Using SIESTA with PBEsol+D3(BJ), candidates among 14 crystals of three elements are calculated one by one until one has a band gap of 0.414 eV, within 0.100 eV. All calculations start from structures relaxed with PBEsol.

The mean atomic mass, already known, is listed for each candidate:

```
candidate         mean atomic mass (u)
KCuS2 (Cmcm)                     41.69
Ca2PbF6 (P-3m1)                  44.59
Al2SbP (R3m)                     51.67
AlB3N4 (Pm)                      14.43
MgGeO3 (Pnma)                    28.99
GaInSb2 (P3m1)                  107.02
GeSn3O8 (Immm)                   46.40
ZnCdTe2 (I-42d)                 108.25
Ga3AsP2 (Cm)                     57.67
Na2HF (P4/mmm)                   16.50
NaInTe2 (I4/mcm)                 98.25
NaGaTe2 (I-42d)                  86.98
NaBiS2 (P4/mmm)                  74.02
GaIn2As3 (Cc)                    87.35
```

Guide for the choice: in earlier results for crystals of three elements, a higher mean atomic mass mostly comes with a smaller band gap.

1. Run 1 is GeSn3O8. Result: 0.677 eV.
2. To bring the value down, Al2SbP is chosen (mean atomic mass 51.67 u, higher). Result: 0.428 eV.

Close enough to 0.414 eV, so this crystal is the answer. Stopped after two runs.